# Finding the pressure that gives TiN (rock salt) a set volume per atom

The volume per atom of TiN (rock salt) depends on the pressure. We look for the setting that gives 9.012 Å³, within 0.010 Å³. Each run uses PBEsol in Quantum ESPRESSO. We can run the calculation only at 0, 2.5, 5, 7.5 and 10 GPa.

The first run, at 0 GPa, gives 9.291 Å³. Our current result is too high. Because pressure lowers the volume per atom, we choose 2.5 GPa next. That run gives 9.216 Å³. The linear estimate from the last two runs is about 9.3 GPa. The nearest setting we can use is 10 GPa. The result is 9.006 Å³. That is close enough to 9.012 Å³, and we stop here after three runs.

Each run from the steps above has one row in the table. The rows follow the order of the runs.

| pressure (GPa) | volume per atom (Å³) |
|---|---|
| 0 | 9.291 |
| 2.5 | 9.216 |
| 10 | 9.006 |